The question is which of 11 crystals that contain silicon has a density of 13.034 g/cm³, within 0.200 g/cm³. The density is calculated with PET-OMAD-S in UPET 0.3.1, one candidate at a time.

For each candidate, the mean atomic mass is already known. It is given below.

| candidate | mean atomic mass (u) |
|---|---|
| ZnCu2SiTe4 (I-42m) | 91.4 |
| Y2Al2SiGe (Amm2) | 55.4 |
| ZrSi2 (Cmcm) | 49.1 |
| CoMoSi (Amm2) | 61.0 |
| WMoSi2Ge2 (Amm2) | 80.2 |
| W2SiC (P4/mmm) | 101.9 |
| WSi2C3 (I-4m2) | 46.0 |
| CdCu2SiSe4 (I-4) | 72.9 |
| W2Si3Ge (Cmmm) | 87.4 |
| Si3Ge (C2/m) | 39.2 |
| ZrMoSi3Ge (Amm2) | 57.3 |

The choice of candidates relies on earlier results for crystals that contain silicon. There, the density mostly rises with the mean atomic mass. Those with a higher mean atomic mass mostly have a higher density.

First, WMoSi2Ge2 is tried. Its density is 9.454 g/cm³. The value lies below the target. So the next candidate should have a higher mean atomic mass. W2SiC is chosen, at 101.9 u. Its result is 13.114 g/cm³. The tolerance is met. This crystal is the result of the search.